Objective: a volume per atom of 25.29 Å³ ± 0.20 Å³ for In (I4/mmm), reached by adjusting the pressure. Method: PBE, run in SIESTA 5.4.2. No settings other than 0, 2, 4 and 8 GPa can be run.

The initial calculation is made at 0 GPa and returns 27.64 Å³. Status: the value is too high. It is known that pressure lowers the volume per atom. Setting 4 GPa lies on the side this indicates, and its result is 25.17 Å³. This agrees with the target within tolerance, which ends the search. Exactly 25.29 Å³ would correspond to about 3.81 GPa, by interpolation between runs.